## Mn3Fe3Sn2 (P-6m2): finding the biaxial strain in the (0001) plane that gives the wanted mean nearest-neighbour distance

For Mn3Fe3Sn2 (P-6m2), which biaxial strain in the (0001) plane gives a mean nearest-neighbour distance of 2.5131 Å? A result within 0.0010 Å counts. We find out with SevenNet-l3i5 in SevenNet. The calculations can be done at -0.5, 0, +0.5 and +1 %. No other settings are available.

Our first setting is +0.5 %. It gives 2.5200 Å. The last value was too high. Since stretching a crystal usually moves its atoms apart, the right move is toward 0 %. The result there is 2.5131 Å. The search ends here, after two runs, since this result meets the target within the tolerance.